The task is to find, among 14 crystals of space group I4_1md, a crystal with a formation energy of -0.69 eV/atom, to within 0.08 eV/atom. Each candidate is calculated separately with PBEsol in VASP.

Before we begin, it helps to see what is known. Earlier calculations give the following mean nearest-neighbour distances for the candidates.

```json
[
  {"candidate": "CeAlSi", "mean nearest-neighbour distance (Å)": 2.661},
  {"candidate": "ZrSnO4", "mean nearest-neighbour distance (Å)": 2.076},
  {"candidate": "ScAgSeO", "mean nearest-neighbour distance (Å)": 2.219},
  {"candidate": "TiAlGa", "mean nearest-neighbour distance (Å)": 2.674},
  {"candidate": "VGeO4", "mean nearest-neighbour distance (Å)": 1.895},
  {"candidate": "GdAgSeS", "mean nearest-neighbour distance (Å)": 2.664},
  {"candidate": "TaP", "mean nearest-neighbour distance (Å)": 2.511},
  {"candidate": "LiAlGe", "mean nearest-neighbour distance (Å)": 2.622},
  {"candidate": "LaIrP", "mean nearest-neighbour distance (Å)": 2.609},
  {"candidate": "YRhAs", "mean nearest-neighbour distance (Å)": 2.604},
  {"candidate": "LaAlSi", "mean nearest-neighbour distance (Å)": 2.703},
  {"candidate": "HfVO4", "mean nearest-neighbour distance (Å)": 1.933},
  {"candidate": "BaSrS3", "mean nearest-neighbour distance (Å)": 2.644},
  {"candidate": "LaAlGe", "mean nearest-neighbour distance (Å)": 2.725}
]
```

Earlier results for crystals of space group I4_1md show that those with a larger mean nearest-neighbour distance mostly have a higher formation energy. We use this to guide the choice.

The search opens with HfVO4, whose formation energy turns out to be -2.98 eV/atom.

The value is below the target. We therefore choose LaAlGe, which has a larger mean nearest-neighbour distance of 2.725 Å, and obtain -0.74 eV/atom.

We are now within the tolerance, so this is the crystal the search was meant to find.